The goal is the biaxial strain in the (0001) plane that brings the density of Ru4SiGe3 (R3) to 9.90 g/cm³, within 0.03 g/cm³. We calculate with PBEsol in GPAW 26.7.0. For this question, the data set offers runs at -2, -1, 0, +1 and +2 % and nowhere else.

A first run at 0 % returns 9.78 g/cm³. The value so far is too low. Since stretching a crystal usually lowers its density, the search moves to −1 %, which gives 9.91 g/cm³. The result is close enough to the target, and no further run is needed.